This section determines the share of Se replaced by Te that gives InAgSe2 (R-3m) a density of states near the Fermi level of 0.40 states/eV per atom, within 0.01 states/eV per atom, from LDA calculations in CP2K 2026.2. The available settings are limited to 0, 16.7, 50, 83.3 and 100 %.

At 83.3 %, the first calculation yields 0.46 states/eV per atom. This is too high, and a single run does not show which way to go, so we add a run at 16.7 %. It gives 0.37 states/eV per atom.

A linear estimate from the last two runs places the target near 39 %. We run the closest available setting, 50 %, and obtain 0.40 states/eV per atom. This value is within the tolerance, which ends the search.

The following table collects every run from this section, in the order of execution.

```
share replaced (%)  DOS within 0.4 eV of the Fermi level (states/eV per atom)
83.3                                                                     0.46
16.7                                                                     0.37
50                                                                       0.40
```